At which strain along [0001] under uniaxial stress does the mean nearest-neighbour distance of Sc2Al2InN5 (R-3m) come to 2.162 Å, within 0.001 Å? PBEsol calculations in VASP 6.6.1 were used to find out. Only the settings -1, 0, +1 and +2 % were available for runs.

Run one was done at 0 % and gave 2.157 Å. The last result was too low. The next setting, +2 %, was chosen on the side indicated by the fact that stretching a crystal usually moves its atoms apart. It gave 2.166 Å. A straight line through the last two runs reached the target at about +1.1 %. The nearest available setting was +1 %, which gave 2.162 Å. That value lay within the tolerance, and the search was closed.